At which strain along [010] under uniaxial stress does the density of ZrHfTi2O8 (C222) reach 5.218 g/cm³, within 0.004 g/cm³? Calculations with PET-OMat-S in UPET answer this. Runs are available only at -2, -1, 0, +1 and +2 %.

The first run, at 0 %, gives 5.235 g/cm³.
It is known that stretching a crystal usually lowers its density. The value so far being too high, +1 % was chosen next and gave 5.216 g/cm³.
This is within the tolerance. The search ends after two runs.